### Finding the biaxial strain in the (11-20) plane that gives ZrMo3C2N2 (P-3m1) a wanted volume per atom

Using PET-OMAD-S in UPET 0.3.1, the volume per atom of ZrMo3C2N2 (P-3m1) is calculated at several values of the biaxial strain in the (11-20) plane until it comes to 10.806 Å³, within 0.020 Å³. The calculations are limited to 0, +1, +2 and +3 %, and no other settings are possible.

Starting at 0 %, the value comes out as 10.671 Å³.
So far the result is too low. From physics we know that stretching a crystal usually gives it more volume. Following that, the next run is at +1 %, which gives 10.802 Å³.
Since this lies within the tolerance, the setting is accepted and the search ends.